This memo describes a search among 15 crystals of space group R-3m for a crystal whose bulk modulus is 88.6 GPa, within 9.0 GPa. Each candidate is calculated in turn with PET-OMAD-S in UPET. The following table gives the volume per atom of the candidates, based on earlier calculations.

```
candidate,volume per atom (Å³)
Co2PF,9.97
KScO2,13.43
Al2CS,12.01
ScZr2B6,9.99
TaMo2B6,8.77
Zr4NbN5,11.51
NaYO2,13.69
RbScSe2,26.64
CsScSe2,28.03
TaNbP2,15.85
CsLaSe2,35.00
ScTaC2,11.44
LiHF2,8.47
YScAl2As4,19.94
LiSbTe2,27.31
```

Earlier results for crystals of space group R-3m show that those with a larger volume per atom mostly have a lower bulk modulus. This guides the choice of candidates.

We start with Zr4NbN5, which gives 252.6 GPa.

The result is above the target. We therefore move to a crystal with a larger volume per atom, namely LiSbTe2 (27.31 Å³), which gives 30.3 GPa.

That is too low. A candidate with a smaller volume per atom is needed, so RbScSe2 (26.64 Å³) comes next and gives 42.1 GPa.

The result is below the target. We therefore move to a crystal with a smaller volume per atom, namely YScAl2As4 (19.94 Å³), which gives 85.7 GPa.

This is the crystal the search was looking for.